What strain along [100] under uniaxial stress puts the minimum direct gap of BaSrTi2O6 (I4mm) at 1.74 eV? Within 0.01 eV is good enough. We try settings one by one with PBEsol in CP2K. The choices are 0, +1.5, +3 and +4.5 %. Those are the only settings we can run.

At +4.5 %, the result is 1.66 eV. That's our starting point.

Too low at the extreme setting. So we can drop that end and look only the other way. +3 % is next. The result is 1.74 eV.

That is within the tolerance. We stop here.